At which biaxial strain in the (001) plane does the volume per atom of C (diamond) come to 5.54 Å³? The tolerance is 0.02 Å³. Runs are done with PBE+D3(BJ) in SIESTA. Calculations can be done for -2.25, -1.5, -0.75 and 0 % and for no other settings.

At -0.75 %, the first calculation gives 5.66 Å³.

Stretching a crystal usually gives it more volume. The value so far is too high. So -1.5 % is tried next. It gives 5.59 Å³.

A straight line through the last two runs reaches the target at about -2.04 %. The nearest available setting is -2.25 %. It gives 5.51 Å³.

No setting reaches the target of 5.54 Å³. The neighbouring settings -2.25 % and -1.5 % give results on either side of it. Neither result is within the tolerance. The closer one is -2.25 %, with 5.51 Å³. A straight line between the two results reaches the target at about -1.97 %.

Here are the runs, in the order in which they were done.

| strain (%) | volume per atom (Å³) |
|---|---|
| -0.75 | 5.66 |
| -1.5 | 5.59 |
| -2.25 | 5.51 |